Control of the density of SrGaSiH (P3m1) by the biaxial strain in the (10-10) plane

Calculations with PET-MAD-S 1.6+D3(BJ) in UPET locate the biaxial strain in the (10-10) plane at which the density of SrGaSiH (P3m1) comes to 4.074 g/cm³, accepting a deviation of 0.020 g/cm³. We compute this quantity only at -2.4, -1.2, 0, +1.2 and +2.4 %.

The first run, at 0 %, gives 4.235 g/cm³. So far the value is too high. The known trend that stretching a crystal usually lowers its density points toward +2.4 %, and the run there produces 4.079 g/cm³. The result meets the tolerance, and no further runs are needed.